## Target effective electron mass within crystals that contain lithium

Goal: find which of 12 crystals that contain lithium has an effective electron mass of 1.93 mₑ, within 0.07 mₑ. We calculate the effective electron mass one candidate at a time with PBE+D3 in CP2K 2026.2. Below is the band gap per candidate, as found in earlier calculations.

```
candidate,structure,band gap (eV)
LiNO3,R-3c,3.015
LiAgBrCl,P4/mmm,1.044
LiAs2HO6,R32,0.445
Li3Bi,Fm-3m,0.326
Na2Li2SeS3,P3m1,0.827
Li2H4BrClO2,P2_1/m,5.014
CaLi4Se2I2,P4/mmm,2.461
Li2GaInO4,P-3m1,2.036
LiP2HO6,R32,2.813
SrLiB3S6,Cc,2.875
LiGaSe2,P-3m1,0.602
K5LiSe3,P-62m,1.342
```

Earlier work on crystals that contain lithium suggests a rule of thumb: where the band gap is larger, the effective electron mass is mostly larger too. We follow it here. The first run is LiAgBrCl, giving 0.28 mₑ. Below target. Next is LiNO3, with a larger band gap (3.015 eV). Result: 4.35 mₑ. Drawing a straight line through the two latest points suggests a band gap near 1.843 eV. So next is Li2GaInO4 (2.036 eV): 0.32 mₑ. From a straight line through the last two results, we'd want a band gap near 2.427 eV. CaLi4Se2I2 comes nearest (2.461 eV) and gives 0.57 mₑ. Too low, so we chose SrLiB3S6, with a larger band gap of 2.875 eV. It gives 1.98 mₑ. So this crystal is the one the search was after. Done after five runs.